At which strain along [100] under uniaxial stress does the density of VMo4 (Fmmm) come to 9.65 g/cm³, within 0.01 g/cm³? Calculations with PBE in Quantum ESPRESSO 7.5 are used to answer this. The available settings are limited to -4.5, -3, -1.5 and 0 %.

Starting at 0 %, the result is 9.45 g/cm³. The last result is too low. Given that stretching a crystal usually lowers its density, the search moves to -1.5 %. This setting yields 9.52 g/cm³. From a straight line through the two latest points, the target lies at about -4.3 %. At -4.5 %, the nearest setting, the result is 9.65 g/cm³. With this result the target of 9.65 g/cm³ is met within the tolerance, after three runs in total.